Problem: find the shear strain between [110] and [001] for which the mean nearest-neighbour distance of TiMnCo2 (Heusler) is 2.514 Å, within 0.002 Å. Method: calculations with PBE, carried out in VASP 6.6.1. The available settings are 0, +1.2, +2.4 and +3.6 %, and no other values can be run.

Starting at 0 %, we obtain 2.528 Å. Next comes +1.2 %, which gives 2.514 Å. It is chosen because the first run, made at the extreme setting, gave a value that was too high, so only settings on the opposite side are left to try. The search is therefore complete after two runs, with the result within the tolerance.